## Finding the pressure that gives InNi2Sb (P2_1) the lattice parameter c I want

The question is at which pressure the lattice parameter c of InNi2Sb (P2_1) reaches 5.00 Å, within 0.01 Å, and LDA calculations in CP2K 2026.2 are used to find it. Only 0, 3, 6, 9 and 12 GPa are available as settings for the runs.

A first calculation at 0 GPa comes out at 5.19 Å. At this point the result is too high. We know that pressure usually shortens the lattice parameters, so the search moves to 6 GPa, and that run gives 5.00 Å. That meets the target within the tolerance, so we can stop here.